Finding the strain along [001] under uniaxial stress at which YNbCoAu (Amm2) reaches a wanted volume per atom

This search targets a volume per atom of 18.234 Å³ (within 0.009 Å³) for YNbCoAu (Amm2), varying the strain along [001] under uniaxial stress. All runs use PBEsol in Quantum ESPRESSO 7.5. Runs can be performed at -1.5, -0.75, 0, +0.75 and +1.5 %, but not at any intermediate setting.

At 0 %, the first result is 18.191 Å³. Given that stretching a crystal usually gives it more volume, we step from a result that is too low to +0.75 %. There we find 18.233 Å³. With 18.233 Å³ at +0.75 %, the target of 18.234 Å³ is reached. In all, two runs were needed.